# Searching films with (10-10) faces that contain nitrogen for a target ionisation energy

Among 10 films with (10-10) faces that contain nitrogen, we seek one whose ionisation energy is 6.904 eV within 0.050 eV, calculating candidates one by one with HSE06@PBE in GPAW. Geometries come from a separate, earlier relaxation with PBE.

For each candidate, the band gap is known from earlier calculations and appears in the following table.

```json
[
  {"candidate": "GaN(10-10)", "crystal structure": "wurtzite", "film": "13.9 Å", "band gap (eV)": 2.7},
  {"candidate": "AlIn5N6(10-10)", "crystal structure": "P31m", "film": "5.3 Å", "band gap (eV)": 1.2},
  {"candidate": "BN(10-10)", "crystal structure": "wurtzite", "film": "11.1 Å", "band gap (eV)": 5.3},
  {"candidate": "Al5InN6(10-10)", "crystal structure": "P31m", "film": "14.4 Å", "band gap (eV)": 3.7},
  {"candidate": "Al5GaN6(10-10)", "crystal structure": "P31m", "film": "9.4 Å", "band gap (eV)": 4.0},
  {"candidate": "In2AsN(10-10)", "crystal structure": "–", "film": "8 Å, N at the surface", "band gap (eV)": 0.6},
  {"candidate": "AlGa2In3N6(10-10)", "crystal structure": "P31m", "film": "10.1 Å", "band gap (eV)": 1.7},
  {"candidate": "AlGa5N6(10-10)", "crystal structure": "P31m", "film": "9.6 Å", "band gap (eV)": 3.2},
  {"candidate": "AlN(10-10)", "crystal structure": "wurtzite", "film": "5.4 Å", "band gap (eV)": 3.7},
  {"candidate": "Ga3InN4(10-10)", "crystal structure": "–", "film": "11 Å, In at the surface", "band gap (eV)": 1.4}
]
```

Within films with (10-10) faces that contain nitrogen, those with a larger band gap have mostly shown a higher ionisation energy in earlier results, and the selection follows this rule.

The search opens with Ga3InN4(10-10), at 5.596 eV. This is too low, so a crystal with a larger band gap is next: Al5InN6(10-10), with 3.7 eV. It gives 6.907 eV. This is the crystal sought, and the search ends.